The question addressed here is which shear strain between [1-100] and [11-20] gives WMoSeS3 (P3m1) a mean nearest-neighbour distance of 2.444 Å, with a tolerance of 0.001 Å. The answer is obtained from GFN1-xTB calculations in tblite 0.8.0. Calculations are available only at the following settings: 0, +2.25, +4.5 and +6.75 %.

A first calculation is carried out at 0 %. It gives 2.453 Å. With the first run placed at the limit of the range and its value above the target, the choice of direction is fixed. The workflow proceeds to +4.5 %, for which the result is 2.437 Å. A straight line through the last two runs reaches the target at about +2.5 %. The nearest available setting is +2.25 %, which gives 2.445 Å. As this lies within the tolerance, the search terminates here.

A complete record of the runs described above, in the order of execution, is given below.

| strain (%) | mean nearest-neighbour distance (Å) |
|---|---|
| 0 | 2.453 |
| 4.5 | 2.437 |
| 2.25 | 2.445 |